### Finding the share of W replaced by Mo that gives WO3 (P4/ncc) a target maximum zone-centre vibration frequency

The question here is at which share of W replaced by Mo the maximum zone-centre vibration frequency of WO3 (P4/ncc) reaches 1048.43 cm⁻¹, within 2.00 cm⁻¹. We answer it with PBEsol calculations in the unnamed plane-wave code. Runs can be done at 0, 25, 50, 75 and 100 %, but not at any setting in between or beyond.

We start at 50 % and get 1034.05 cm⁻¹. Since the result is too low and the direction is not yet known, we make a second run at 25 %. The result is 1049.48 cm⁻¹.

This lies within the tolerance, and we stop here after two runs. Exactly 1048.43 cm⁻¹ would correspond to about 26.7 %, interpolating between the runs.